The target is an in-plane stress of 4.27 GPa for NbAs (I4_1md), with a tolerance of 0.80 GPa. The setting varied is the biaxial strain in the (110) plane. Each run uses PBEsol in VASP 6.6.1. Calculations are available only at -2, -1, +1 and +2 %.

The search starts at -1 %. The result is -4.38 GPa. A result that is too low calls for a change of setting. The change is chosen because more stretching needs more tensile stress. +1 % is taken next. It yields 3.89 GPa. The tolerance is met. The search took two runs in total.